### Finding the pressure that gives NbC (rock salt) a wanted lattice parameter a

Question: at what pressure is the lattice parameter a of NbC (rock salt) equal to 4.4894 Å, within 0.0010 Å? Method: RPBE calculations with GPAW 26.7.0. The choice is limited to 0, 1.5, 3 and 4.5 GPa, the only settings at which runs can be made.

Start with 0 GPa: the result is 4.4975 Å. The current value is too high. Since pressure usually shortens the lattice parameters, we choose 3 GPa, and the result is 4.4824 Å. From the last two runs, a linear estimate puts the target at about 1.6 GPa. At 1.5 GPa, the nearest available setting, the result is 4.4899 Å. That is close enough to 4.4894 Å, so we stop.